Goal: the pressure at which MgZnPI (P3m1) has a lattice parameter a of 4.08 Å, within 0.01 Å. Calculations with PET-OMAD-S in UPET. Settings other than 0, 2, 4 and 8 GPa cannot be run.

At 2 GPa the result is 4.22 Å.

So far the value is too high. It is known that pressure usually shortens the lattice parameters, so the next run uses 4 GPa and gives 4.18 Å.

A straight line through the last two runs reaches the target near 9.0 GPa. The nearest available setting is 8 GPa, which gives 4.08 Å.

That meets the target of 4.08 Å within tolerance after three runs. Search complete.